At what strain along a shortest lattice vector under uniaxial stress does the mean nearest-neighbour distance of B2PN (single layer) reach 1.571 Å, within 0.001 Å? This is determined by calculations with PBE in GPAW. Runs may be made at -1.6, -0.8, 0, +0.8 and +1.6 %. No other settings are possible.

The search begins at 0 %, with a result of 1.564 Å. As stretching a crystal usually moves its atoms apart, and the present result is too low, the setting +0.8 % lies on the appropriate side. Its run gives 1.567 Å. A straight line through the last two runs reaches the target at about +1.87 %. The nearest setting available is +1.6 %, which gives 1.571 Å. This is within the tolerance, and the search ends here.